To find which of 9 crystals that contain scandium comes within 0.040 eV of a minimum direct gap of 1.144 eV, I ran MS2 in GPAW for one candidate at a time.

Below is the formation energy of each candidate, taken from earlier calculations.

```
candidate     structure  formation energy (eV/atom)
ScAuGe     half-Heusler                      -0.755
ScInN2           P4/mmm                      -0.880
ScN           rock salt                      -2.064
Li2ScBiS4          C2/m                      -1.373
YScN2              P3m1                      -1.744
Y2ScAlO6          P-6m2                      -3.485
ScAuSi     half-Heusler                      -0.607
ScAl2GaN4          P4mm                      -1.117
Li2ScAsS4          C2/m                      -1.294
```

The choice of candidates rests on earlier results for crystals that contain scandium: those with a higher formation energy mostly have a smaller minimum direct gap. The first candidate is Y2ScAlO6, with a minimum direct gap of 3.547 eV. Since the value is too high, the next choice is ScInN2, whose formation energy is higher at -0.880 eV/atom. The result is 1.115 eV. This is the crystal in question. The search is finished after two runs.